Using rigid-ion Morse in LAMMPS 22 Jul 2025, we calculate the elastic constant C11 of 12 crystals of space group R3 that contain oxygen one at a time until we find one at 306.0 GPa, within 3.0 GPa. For each candidate, the volume per atom is known from previous calculations, as listed below.

| candidate | volume per atom (Å³) |
|---|---|
| MgZnSi2O6 | 9.162 |
| AlCuSn2O6 | 10.355 |
| Ti2ZnNiO6 | 10.376 |
| ZrZn2GeO6 | 10.454 |
| MgZnGe2O6 | 9.826 |
| Mg2ZrGeO6 | 10.882 |
| MgZnGeSnO6 | 10.555 |
| Mg4Ti2SiGeO12 | 10.072 |
| Ti2AlCuO6 | 9.501 |
| ZrTiCoNiO6 | 11.152 |
| MgZn5O6 | 11.700 |
| MgZnSn2O6 | 11.335 |

Among crystals of space group R3 that contain oxygen, a larger volume per atom has mostly gone together with a lower elastic constant C11 in earlier results. That trend helps decide which candidate to try next.

The search begins with ZrZn2GeO6, with an elastic constant C11 of 362.4 GPa. The target lies lower, so we went to a crystal with a larger volume per atom: MgZnSn2O6, at 11.335 Å³, which gives 288.2 GPa. A linear estimate from the two most recent results gives a volume per atom of about 11.124 Å³. The nearest remaining crystal is ZrTiCoNiO6, with 11.152 Å³, and it gives 306.5 GPa. With this value inside the tolerance, the search is complete and this crystal is the answer.